**Finding the biaxial strain in the (001) plane that gives Zr5HfTi4Si6 (Amm2) its wanted mean nearest-neighbour distance**

Calculations with PBE in VASP tell us at which biaxial strain in the (001) plane the mean nearest-neighbour distance of Zr5HfTi4Si6 (Amm2) equals 2.7073 Å within 0.0006 Å. Only the settings 0, +1, +2 and +3 % are available for a run, and the search stays within them.

A first run at +3 % returns 2.7124 Å.

So far the value is too high. We know that stretching a crystal usually moves its atoms apart. This points to +1 % as the next setting, and it yields 2.7075 Å.

The search ends here, since the result matches 2.7073 Å within the tolerance.